Calculations with PBE in Quantum ESPRESSO, carried out for one candidate at a time, are used to find which of 12 crystals that contain potassium has a longitudinal speed of sound of 5.332 km/s within 0.100 km/s. Values of volume per atom for the candidates, obtained in earlier calculations, are collected in the table below.

```
candidate         structure  volume per atom (Å³)
KNbO3      cubic perovskite                13.042
K2ReBr6               Fm-3m                33.531
K4Ag2AsP               Amm2                29.918
CsK3F4                Pm-3m                22.433
K2O            antifluorite                22.414
K2AlAgCl6             Fm-3m                26.089
KH                rock salt                23.054
K2ReI6                Fm-3m                42.377
K2ReCl6               Fm-3m                28.292
K4IF3                 Pm-3m                29.713
RbKCa2F6              Fm-3m                18.133
KLi2AgF4                I-4                14.248
```

Earlier results for crystals that contain potassium show that those with a larger volume per atom mostly have a lower longitudinal speed of sound. This trend guides the choice of candidates. The first candidate is KNbO3, with a longitudinal speed of sound of 8.453 km/s. As the result exceeds the target, the next candidate has a larger volume per atom. This is K2ReCl6, at 28.292 Å³, which gives 2.566 km/s. By a linear estimate, the target corresponds to a volume per atom of about 21.127 Å³. K2O, whose volume per atom of 22.414 Å³ is nearest among the remaining candidates, yields 4.400 km/s. Following a straight line through the two most recent results leads to a volume per atom near 19.427 Å³. The next candidate is therefore RbKCa2F6, at 18.133 Å³, giving 5.310 km/s. With its result inside the tolerance, this crystal is the one sought, and no further candidates are examined.